Runs with PBEsol in GPAW are used to find the strain along [100] under uniaxial stress at which Zn4TeSe2S (Pmm2) reaches a transverse strain of -0.279 %. A deviation of up to 0.060 % is accepted. We can run at -2, -1, +1 and +2 %. No other settings are possible.

The search begins with a run at +2 %, which gives -0.619 %.
The current value is too low. The next setting follows from physics, because a crystal that is stretched in one direction usually shrinks across it. We choose +1 %. It yields -0.314 %.
The tolerance is met, so the search ends. It took two runs in total.